We searched for the share of Zn replaced by Fe at which the distance to the site's neighbours of MgZn5O6 (Cm) equals 2.0071 Å to within 0.0020 Å. All runs used SevenNet-l3i5 as implemented in SevenNet 0.13.0. Calculations are available only at 0, 6.67, 10 and 20 %.

The initial run at 20 % resulted in 2.0431 Å.

Starting at the limit of the range, the first run gave too high a value. The remaining settings all lie on one side of it. Of these, 10 % comes next. Its run gives 2.0364 Å.

Since the last step moved toward the target without reaching it, we went on to 6.67 %. This gave 2.0339 Å.

A further step in the same direction, to 0 %, gave 2.0067 Å.

This lies within the tolerance of the target value. No further runs are needed.